The aim is to identify the thickness of a film with (0001) faces for which the band gap of SiO2 (P3_221) equals 3.74 eV to within 0.02 eV. This is addressed by calculations with VASP at the PBE+D3(BJ) level. All calculations were performed on structures previously relaxed with PBEsol. Only the settings 5.4, 9.1, 12.7 and 16.3 Å could be sampled in the runs.

At 5.4 Å, a value of 3.55 eV is obtained. Since the value at the extreme setting used first was too low, the search was continued on the only remaining side, with 12.7 Å. A value of 3.82 eV was obtained. A setting between 5.4 Å and 12.7 Å is required, since the target lies between their results. At 9.1 Å, 3.75 eV is obtained. The result therefore agrees with the target of 3.74 eV within the tolerance, so no further runs were made. In total, three runs were required.